Screening of crystals that contain lead for a chosen value of the transverse speed of sound

This search targets a transverse speed of sound of 1.707 km/s (within 0.050 km/s) among 14 crystals that contain lead. I calculate candidates one by one with PET-MAD-S 1.6 in UPET.

The table gives the mean nearest-neighbour distance of every candidate, as obtained in earlier calculations.

| candidate | mean nearest-neighbour distance (Å) |
|---|---|
| PbF2 (fluorite) | 2.5671 |
| YPb2 (P6/mmm) | 3.2289 |
| SnPb5Se3S3 (Cm) | 2.9830 |
| SnPb4Se5 (I4/mmm) | 3.0561 |
| NbPb2 (P6_222) | 3.0211 |
| LaSnPb2 (P4/mmm) | 3.4128 |
| HgPbSe2 (P4/mmm) | 2.9889 |
| Si5PbC6 (Cm) | 1.9089 |
| SnPb6Te7 (R-3m) | 3.2570 |
| Nb6SnPb (Pm-3) | 2.7244 |
| Cd2SnPbP4 (I-4) | 2.5506 |
| La3Pb7 (Cmmm) | 3.3560 |
| Sr2Al3Ge3PbH3 (R3) | 2.1132 |
| VInPb2O6 (Amm2) | 1.9615 |

Among crystals that contain lead, a larger mean nearest-neighbour distance has mostly gone with a lower transverse speed of sound in earlier results, and I rely on this to choose among the candidates.

1. SnPb5Se3S3 is calculated first and gives 1.797 km/s.
2. Since the value is too high, the next candidate should have a larger mean nearest-neighbour distance. I take NbPb2 (3.0211 Å), which yields 1.987 km/s.
3. NbPb2 does not follow the rule of thumb, indicating that factors other than the mean nearest-neighbour distance also count. With the result above the target, I move to YPb2, whose mean nearest-neighbour distance of 3.2289 Å is larger. The calculation gives 0.988 km/s.
4. A straight line through the last two results puts the target at a mean nearest-neighbour distance of about 3.0793 Å. Of the remaining candidates, SnPb4Se5 (3.0561 Å) comes closest and gives 1.726 km/s.

The value agrees with 1.707 km/s within the tolerance, so this crystal is the answer to the search.